Calculations with PET-OMat-S+D3(BJ) in UPET are used to find which of 9 arsenic-doped crystals has a substitution energy of 0.7 eV to within 0.1 eV, treating one candidate at a time.

The table below lists the change in volume per atom of each candidate, as obtained in earlier calculations.

| candidate | crystal structure | defect | change in volume (%) |
|---|---|---|---|
| Mo2Se3S | Pmn2_1 | As-doped, cell of 24 atoms | -0.66 |
| SiGe | P3m1 | As-doped, cell of 36 atoms | 0.05 |
| MgZn2SeS2 | P3m1 | As-doped, +1.5% biaxial strain in the (0001) plane, cell of 24 atoms | 0.21 |
| Zn3Cd2SeS4 | R3m | As-doped, cell of 30 atoms | 1.26 |
| Sb2Te2S | R3m | As-doped, cell of 35 atoms | -1.55 |
| Sn2SeS3 | P3m1 | As-doped, cell of 24 atoms | 0.02 |
| Bi2Sb2Te3Se3 | R3m | As-doped, cell of 40 atoms | -1.45 |
| W3MoSe6S2 | P3m1 | As-doped, cell of 36 atoms | 0.18 |
| GaCuSe2 | I-42d | As-doped, cell of 32 atoms | 1.34 |

Among arsenic-doped crystals, earlier results indicate that a larger change in volume per atom mostly goes with a higher substitution energy. The search uses this as a guide. The first candidate is As-doped Sn2SeS3, with a calculated substitution energy of 1.7 eV. As the value is too high, a candidate with a smaller change in volume per atom is selected, namely As-doped Bi2Sb2Te3Se3, with -1.45 %. Its result is 0.6 eV. With this result inside the tolerance, the search identifies this crystal as the one sought.